Searching among single layers for a wanted effective hole mass

The question here was which of the 11 single layers reaches an effective hole mass of 0.23 mₑ to within 0.03 mₑ. I used LDA in SIESTA and calculated the candidates one after the other. The table below lists the band gap of each candidate, taken from earlier calculations.

| candidate | band gap (eV) |
|---|---|
| GeSe | 1.0 |
| PtSnSe2S2 | 1.1 |
| GaIn5Te2Se4 | 1.1 |
| ZnSiCl6 | 3.6 |
| MoSe2 | 1.6 |
| ScNbBr2N2 | 0.7 |
| Bi2TeSe2 | 1.1 |
| GeS | 1.2 |
| GeTe | 0.7 |
| PbClF | 3.3 |
| SnS2 | 1.4 |

Among single layers, a larger band gap mostly goes with a larger effective hole mass, according to earlier results. This helped me decide which candidate to try. I started with Bi2TeSe2, which gave 0.66 mₑ. The value was too high. I therefore picked ScNbBr2N2, with a smaller band gap of 0.7 eV, and got 0.24 mₑ. This crystal matches the target of 0.23 mₑ within the tolerance, which ended my search.